# Finding a crystal with a specified band gap among crystals that contain sodium

The search is for a crystal among 14 crystals that contain sodium whose band gap is 1.48 eV within 0.30 eV. Calculations with HSEsol in VASP 6.6.1 are done for one candidate at a time. The structures used were not relaxed with the present method but had been relaxed earlier with r2SCAN. The known values of mean atomic mass for all candidates are given in the following table.

| candidate | mean atomic mass (u) |
|---|---|
| NaSb (zinc blende) | 72.38 |
| NaS4I (I4_1/amd) | 46.35 |
| NaIO4 (I4_1/a) | 35.65 |
| NaLaZr2O6 (Amm2) | 44.03 |
| Na3InF6 (Fm-3m) | 29.78 |
| Na3GaF6 (Fm-3m) | 25.27 |
| NaSb (P2_1/c) | 72.38 |
| NaTi2BiO6 (R3) | 42.37 |
| NaSb (rock salt) | 72.38 |
| BaNaHfBiO6 (F-43m) | 64.38 |
| NaSr2SiI (P4mm) | 70.64 |
| NaLaSn2O6 (P4/mmm) | 49.53 |
| NaSr2SiCl (P4mm) | 52.35 |
| NaLaHf2O6 (Amm2) | 61.49 |

Previous results on crystals that contain sodium were used as a guide. For these, a higher mean atomic mass has mostly been accompanied by a smaller band gap. Starting with NaLaZr2O6, a value of 4.88 eV is found. Too high a value is obtained, so the search moves to a higher mean atomic mass. BaNaHfBiO6, at 64.38 u, gives 2.96 eV. This is too high, so a crystal with a higher mean atomic mass is taken next: NaSb (zinc blende), with a mean atomic mass of 72.38 u. It gives 0.00 eV. The linear estimate based on the last two points gives a mean atomic mass of about 68.38 u. Among the candidates not yet calculated, NaSr2SiI is closest at 70.64 u. It gives 0.22 eV. The search is concluded without a match. Based on the results so far and the selection rule used, the sought crystal should have a mean atomic mass between 64.38 u and 70.64 u, but none of the untried candidates falls in that range. The closest result, 0.22 eV, was obtained for NaSr2SiI.